The aim was to find the strain along [110] under uniaxial stress that brings the volume per atom of BaTiO3 (P4mm) to 12.870 Å³, within a tolerance of 0.009 Å³, on the basis of PBEsol calculations carried out in VASP. Runs can be carried out only at -2.4, -1.2, 0, +1.2 and +2.4 %, with no intermediate settings.

The search starts at +2.4 % with a result of 12.923 Å³. So far the value is too high. It is known that stretching a crystal usually gives it more volume, and the search therefore continues with 0 %, for which we obtain 12.813 Å³. According to a linear estimate from the last two runs, the target is reached at about +1.2 %. At +1.2 %, the closest available setting, we find 12.864 Å³. Since this is within the tolerance, the search is complete after three runs.

All runs described above are summarised below, listed in the sequence in which they were performed.

| strain (%) | volume per atom (Å³) |
|---|---|
| 2.4 | 12.923 |
| 0 | 12.813 |
| 1.2 | 12.864 |